# Finding the share of As replaced by P at which AlGa3In2As6 (C2) reaches a target band gap

To answer at which share of As replaced by P the band gap of AlGa3In2As6 (C2) reaches 1.350 eV within 0.050 eV, runs with PBE in VASP 6.6.1 are carried out. Only the settings 16.7, 50, 83.3 and 100 % were available for the runs.

Starting at 50 %, the calculation gives 0.715 eV. Since the value is too low and one run alone cannot show the direction, a second run follows at 83.3 %, giving 1.105 eV. Moving on in the same direction, the next run is at 100 % and gives 1.328 eV. With this value inside the tolerance, the search is complete after three runs.